Search for the pressure at which BeSe (zinc blende) reaches a given lattice parameter a

The search looks for the pressure that brings the lattice parameter a of BeSe (zinc blende) to 5.0438 Å within 0.0100 Å, using PBEsol calculations in VASP 6.6.1. The available settings are 0, 5, 10 and 20 GPa. Runs at other settings are not possible.

Starting at 10 GPa, the result is 4.9610 Å. The value is too low, and pressure usually shortens the lattice parameters. The next setting is therefore 0 GPa, with a result of 5.1346 Å.

The last two runs give a linear estimate of about 5.2 GPa, so the next run is at 5 GPa, the nearest available setting. It gives 5.0388 Å. The run at 5 GPa gives 5.0388 Å, which meets the target of 5.0438 Å. The search took three runs.